At which pressure does the shortest interatomic distance of TiAl (P4/mmm) reach 2.800 Å, within 0.003 Å? r2SCAN calculations in the unnamed plane-wave code are used to find out. Runs are restricted to -2, 0, 0.9, 2.1, 4.5, 9, 15, 22.5 and 30 GPa, with no intermediate settings possible.

At 0 GPa, the first calculation yields 2.813 Å. The search moves to 9 GPa, because the value is too high and pressure usually brings the atoms closer together. The result there is 2.753 Å. A straight line through the last two runs reaches the target at about 1.95 GPa. The nearest available setting is 2.1 GPa, which gives 2.798 Å. That matches the target of 2.800 Å within the tolerance, and the search stops here.